Picking out one of the point defects in crystals that contain nitrogen by its substitution energy

The task here is to pick out, from 11 point defects in crystals that contain nitrogen, one with a substitution energy of 7.118 eV to within 0.200 eV. The substitution energy is calculated one crystal after another, using PBE in VASP 6.6.1.

Earlier calculations give the change in volume per atom of every candidate, listed below.

```
candidate	crystal structure	defect	change in volume (%)
Al5InN6	Cm	Sn-doped, cell of 36 atoms	3.0
YAl3N4	C2/m	Ga-doped, cell of 32 atoms	0.2
TaNO	P2_1/c	Ge-doped, cell of 24 atoms	7.0
Zr3VN4	Pm-3m	Mo-doped, cell of 32 atoms	0.1
ScAlIn2N4	P-42m	Hg-doped, cell of 32 atoms	3.2
GaAlN2	C222	Pb-doped, −0.5% biaxial strain in the (110) plane, cell of 32 atoms	2.9
Hf2TaNbN4	P3m1	Sb-doped, cell of 32 atoms	2.3
Sc3GaN4	Pmm2	Cd-doped, cell of 32 atoms	1.9
AlGa3AsN3	P3m1	C-doped, cell of 32 atoms	-0.4
Zr2AlN	P6_3/mmc	C-doped, cell of 32 atoms	0.6
ScTi3N4	Pm-3m	Al-doped, cell of 32 atoms	-0.5
```

Among point defects in crystals that contain nitrogen, a larger change in volume per atom has mostly gone with a higher substitution energy in earlier results, so the search uses that as a guide.

Candidate 1 is Mo-doped Zr3VN4, with a substitution energy of 1.475 eV. The result is below the target, so the next candidate should have a larger change in volume per atom. Ge-doped TaNO has 7.0 % and comes out at 7.220 eV. So this crystal is the one, and no further candidates need checking.